### Search across crystals that contain oxygen for a given density

The aim is to find, among 13 crystals that contain oxygen, one with a density of 6.491 g/cm³ within 0.200 g/cm³. Candidates are calculated one by one using MACE-MPA-0 in MACE. The table below gives the known mean atomic mass of every candidate.

| candidate | mean atomic mass (u) |
|---|---|
| ZnAlGaO4 (Imma) | 32.30 |
| TaAl3O7 (C222_1) | 33.99 |
| Ca2ScTaO6 (Pmm2) | 40.21 |
| HfSn3O8 (R-3) | 55.22 |
| SrCuSO (Cmcm) | 49.81 |
| Ta2ZnO6 (P4_2/mnm) | 58.14 |
| Sr2ZnWO6 (Fm-3m) | 52.05 |
| MgRuO3 (Pnma) | 34.67 |
| Sr2TiMnO6 (P4/mmm) | 37.40 |
| Li4H3BrO3 (P2_1/m) | 14.43 |
| Li3BrO (Pm-3m) | 23.34 |
| MgZn2O3 (Immm) | 33.84 |
| ZrHf2TiO8 (P2) | 52.01 |

The choice of candidate is guided by earlier results for crystals that contain oxygen: in these, the mean atomic mass and density mostly rise together, so a higher mean atomic mass points to a higher density.

For the first candidate, Ca2ScTaO6, the result is 4.904 g/cm³. Since the value is too low, Sr2ZnWO6 is tried next because of its higher mean atomic mass of 52.05 u. Its result is 6.596 g/cm³. The value is close enough to 6.491 g/cm³, so this is the crystal required.